Our question is simple to state: what pressure brings the mean nearest-neighbour distance of GaInGe2Te5 (P3m1) to 2.8926 Å, to within 0.0020 Å? Calculations with rVV10 in the unnamed code will tell us. Runs are available at 0, 1, 2 and 3 GPa and at no other settings.

A first calculation at 0 GPa yields 2.9238 Å. A value that is too high can be corrected with some basic physics: pressure usually brings the atoms closer together. So we move to 1 GPa. This gives 2.9125 Å. Drawing a straight line through the last two results, we expect the target near 2.8 GPa. We run at 3 GPa, the closest setting we can use, and get 2.8912 Å. That result is close enough to 2.8926 Å, and we can stop.

Below is the full list of runs from the steps above, kept in the order in which they were made.

```
pressure (GPa)  mean nearest-neighbour distance (Å)
0                                            2.9238
1                                            2.9125
3                                            2.8912
```